# Finding the biaxial strain in the (001) plane at which FeNi (P4/mmm) reaches a target density

We determine at what biaxial strain in the (001) plane the density of FeNi (P4/mmm) comes to 8.46 g/cm³ within a tolerance of 0.01 g/cm³. The calculations are carried out with PBE in GPAW 26.7.0. The setup permits computations at -1, -0.5, 0, +0.5 and +1 %, and no further settings are included in the series.

Starting at 0 %, we obtain 8.37 g/cm³. As the current result is too low and stretching a crystal usually lowers its density, the search continues on the side this indicates, with -0.5 %. That run gives 8.41 g/cm³. Drawing a straight line through the two most recent results, we estimate that the target is reached near -1.12 %. We therefore run at -1 %, the closest available setting, and obtain 8.46 g/cm³. The result therefore agrees with the target of 8.46 g/cm³ within the tolerance, and no further runs are needed.